We look for an effective hole mass of 0.166 mₑ, within 0.040 mₑ, among 15 crystals that contain mercury. The candidates are calculated one after the other with PBE+D3(BJ), run in VASP 6.6.1.

We start from values found in earlier calculations. The following table gives the minimum direct gap for each candidate.

| candidate | structure | minimum direct gap (eV) |
|---|---|---|
| CdHgBr4 | P-4m2 | 1.7 |
| HgPbSe2 | R3m | 0.7 |
| HgIBr | P-4m2 | 0.9 |
| CdHgCl4 | C2/m | 2.5 |
| HgPbTeSe | P6_3mc | 0.6 |
| MgZn2HgTe4 | P-4m2 | 0.8 |
| HgS | P3_221 | 1.3 |
| CdHg3Cl8 | P-42m | 1.8 |
| MgHgS2 | P3m1 | 0.8 |
| Hg3SeS2 | C2 | 0.9 |
| BeCdHgTe3 | P3m1 | 0.5 |
| Hg2TeO3 | Pma2 | 2.4 |
| MgHgI4 | P-4m2 | 1.8 |
| Cd2Hg2I5Cl3 | Pmm2 | 1.2 |
| Hg2PbI6 | R3m | 1.4 |

For crystals that contain mercury, earlier results suggest a pattern. Where the minimum direct gap is larger, the effective hole mass is mostly larger as well. We let this guide the search.

Our first calculation is for Hg2PbI6. The effective hole mass is 0.868 mₑ. The value is above the target. We therefore choose BeCdHgTe3, which has a smaller minimum direct gap of 0.5 eV, and obtain 0.138 mₑ. This crystal meets the target of 0.166 mₑ. The search took two runs.